## Finding a crystal with a given minimum optical phonon frequency among crystals of space group C2

The task: among 15 crystals of space group C2, find one with a minimum optical phonon frequency of 140.8 cm⁻¹, give or take 4.0 cm⁻¹. Each candidate is calculated separately with PET-OMat-S, using UPET 0.3.1. From earlier calculations we already know the bulk modulus of every candidate:

```
candidate    bulk modulus (GPa)
TiSn3Se2S6                 37.0
Ge7SnPb6                   36.5
V2MnAuO7                   65.5
Zr4Si7Ge                  117.2
Co6AsP                    184.3
Al2In5N7                  136.5
Nb4AsP3                   177.9
TiNbSi3Ge                 146.7
V2FeAuO7                   75.1
Cu3Pt7                    211.5
NaFeP2S7                   15.7
Si3GeSn2N8                190.1
Mg3Zn3In4N8                64.5
ZrWSi2Ge2                 148.2
Si3Ge2SnN8                200.4
```

This trend holds for crystals of space group C2 in earlier results: a higher bulk modulus mostly comes with a higher minimum optical phonon frequency. It helps us decide which candidate to try.

The first candidate is Zr4Si7Ge. Its minimum optical phonon frequency comes out as 91.2 cm⁻¹.

Being below the target, the result points to a higher bulk modulus. For Si3Ge2SnN8 (bulk modulus 200.4 GPa), the calculation gave 138.8 cm⁻¹.

The result is close enough, so the search can stop here with this crystal.